Question: at which pressure does the volume per atom of Al2GaInN4 (I-4) reach 11.47 Å³, within 0.03 Å³? The answer is obtained from PBEsol calculations in the unnamed plane-wave code. Calculations are available only at 0, 2.5, 5, 7.5 and 10 GPa.

Starting at 10 GPa, the value obtained is 11.21 Å³. The result is too low. The next setting, 5 GPa, was taken on the side indicated by the fact that pressure lowers the volume per atom. It gave 11.48 Å³. This meets the target within the tolerance. No further runs were made.